The task is to find the biaxial strain in the (0001) plane at which the density of states near the Fermi level of MnTe (NiAs type) reaches 0.99 states/eV per atom, within 0.01 states/eV per atom. r2SCAN calculations in GPAW provide the answer. We relax all structures with LDA before these calculations. The available runs cover -1.2, 0, +1.2 and +2.4 % and no settings in between.

The search begins at +2.4 %, which gives 0.81 states/eV per atom. The search opens at the extreme end of the range, and the result there is too low. That leaves settings on one side only. We run 0 % next and obtain 0.94 states/eV per atom. The straight line through the two latest runs hits the target at about -0.9 %. We take -1.2 %, the nearest setting, and obtain 0.99 states/eV per atom. This is close enough to 0.99 states/eV per atom to meet the tolerance, so no further runs follow.